The task is to find the thickness of a film with (100) faces at which the ionisation energy of Ga2AsP (P-4m2) reaches 5.103 eV, within 0.004 eV. Calculations with PBEsol in VASP 6.6.1 answer it. Only 5.9, 9.8, 13.7 and 17.7 Å can be used. Other settings are not available for runs.

First run: at 13.7 Å, the value is 5.024 eV.

The value is too low. With only one run, the right direction is unclear. The second run, at 5.9 Å, gives 5.104 eV. That is close enough to 5.103 eV. No further runs are needed.